### Screening crystals of space group F-43m for a chosen density

The task: among 13 crystals of space group F-43m, find one with a density of 12.75 g/cm³, give or take 0.30 g/cm³. Each candidate is calculated separately with PBE, using VASP 6.6.1. The table below gives the mean atomic mass of each candidate, which is known beforehand.

| candidate | mean atomic mass (u) |
|---|---|
| GeCO4 | 25 |
| AlCoMo2 | 69 |
| Li2GaPd | 48 |
| Y4MgZnSe8 | 77 |
| MoTeBr | 101 |
| CdCo4HgO8 | 48 |
| Li2InPt | 81 |
| SrSeO4 | 38 |
| AlCoCuIr | 85 |
| InCuIr4O8 | 77 |
| TiCu2Pt | 93 |
| PrYAl4 | 56 |
| InAuPtSn | 156 |

To choose the next candidate, we use a trend from earlier results for crystals of space group F-43m: where the mean atomic mass is higher, the density is mostly higher too.

1. As a first try we take InCuIr4O8. The calculated density is 10.13 g/cm³.
2. This is too low, so a crystal with a higher mean atomic mass is chosen next: MoTeBr, with a mean atomic mass of 101 u. It gives 6.53 g/cm³.
3. Contrary to what we expected, MoTeBr is further from the target. Clearly, more than the mean atomic mass matters. Being below the target, the result points to a higher mean atomic mass. For InAuPtSn (mean atomic mass 156 u), the calculation gave 12.80 g/cm³.

The result is close enough, so the search can stop here with this crystal.